The question is at which biaxial strain in the (100) plane the minimum direct gap of Na4BrCl3 (I4/mmm) reaches 4.561 eV, within 0.006 eV. We answer it with PBEsol+D3(BJ) calculations in GPAW 26.7.0. One thing to keep in mind: the structures were relaxed beforehand with a different method, PBE. The set of possible runs is limited to -0.75, 0, +0.75 and +1.5 %.

At +0.75 %, the first calculation comes out at 4.479 eV. That's under the target, and a single run doesn't show the direction. So we try -0.75 %, and that gives 4.563 eV. This result is within the tolerance, which ends the search.